Sought here is a crystal among 11 crystals that contain scandium with a shear modulus of 160 GPa, within 1 GPa. Values come from PET-OMAD-S+D3(BJ) in UPET 0.3.1, one candidate at a time.

The formation energy of each candidate is known from earlier calculations, as listed below.

| candidate | structure | formation energy (eV/atom) |
|---|---|---|
| YSc2InN4 | P4mm | -1.551 |
| YScAlN3 | P3m1 | -1.766 |
| Sc2AlGaInN5 | Cm | -1.159 |
| Sc6GaN7 | R-3m | -1.954 |
| YSc4InN6 | Cm | -1.769 |
| Y2Sc3AlN6 | C2/m | -1.909 |
| Sc5Al2N7 | R-3m | -1.974 |
| ScBi2SbS6 | R3m | -0.838 |
| YSc2AlN4 | Cmme | -1.787 |
| YSc2AlN4 | Cmmm | -1.871 |
| Y2Sc2AlN5 | R3m | -1.877 |

Guiding the choice is a trend from earlier results for crystals that contain scandium: those with a higher formation energy mostly have a lower shear modulus.

1. With YSc2InN4 as the starting point, the result is 128 GPa.
2. Since the result falls short of the target, Y2Sc2AlN5 follows, with a lower formation energy of -1.877 eV/atom, and yields 136 GPa.
3. Too low. Turning to a lower formation energy, the next candidate is Sc5Al2N7 (-1.974 eV/atom), which gives 160 GPa.

With a result matching 160 GPa, this crystal is the one looked for. It took three runs.